To find the strain along [1-100] under uniaxial stress at which AlCuO2 (R-3m) has a volume per atom of 10.054 Å³, within 0.010 Å³, a series of PBEsol calculations was run in VASP. Runs can be performed at 0, +1, +2 and +3 %, and at no settings in between.

At 0 %, the first calculation gives a value of 9.927 Å³.

At this point the result is too low. It is known that stretching a crystal usually gives it more volume. This points the search toward +2 %, where the value is 10.059 Å³. Since this falls within the tolerance, the search is finished.